Using GPAW with r2SCAN, Fermi velocity is calculated candidate by candidate to find which of 9 crystals with the antifluorite structure reaches 10.965 ×10⁵ m/s within 0.050 ×10⁵ m/s. Geometry relaxation had been carried out with PBE before these calculations. For every candidate, mean atomic mass is known in advance:

```json
[
  {"candidate": "Ga2Au", "mean atomic mass (u)": 112.14},
  {"candidate": "Zn2Pt", "mean atomic mass (u)": 108.61},
  {"candidate": "Si2Sn", "mean atomic mass (u)": 58.29},
  {"candidate": "Ga2Pt", "mean atomic mass (u)": 111.51},
  {"candidate": "Be2B", "mean atomic mass (u)": 9.61},
  {"candidate": "Hg2Pt", "mean atomic mass (u)": 198.75},
  {"candidate": "Al2Pt", "mean atomic mass (u)": 83.01},
  {"candidate": "In2Pt", "mean atomic mass (u)": 141.57},
  {"candidate": "Al2Au", "mean atomic mass (u)": 83.64}
]
```

Among crystals with the antifluorite structure, a higher mean atomic mass has mostly gone with a higher Fermi velocity in earlier results. The choice of candidates follows this trend.

1. We begin with Hg2Pt, obtaining 11.199 ×10⁵ m/s.
2. A lower mean atomic mass is needed, and In2Pt (141.57 u) is calculated next, returning 11.644 ×10⁵ m/s.
3. For In2Pt, the value departs from the target despite the guidance from mean atomic mass. Other factors evidently matter, and the search goes on. Since the value is too high, Al2Pt is tried next, having a lower mean atomic mass of 83.01 u. It yields 10.422 ×10⁵ m/s.
4. Linear estimation from the latest pair suggests a mean atomic mass near 109.03 u, so Zn2Pt (108.61 u) is next, yielding 10.974 ×10⁵ m/s.

This crystal is the one sought, and the search ends after four runs.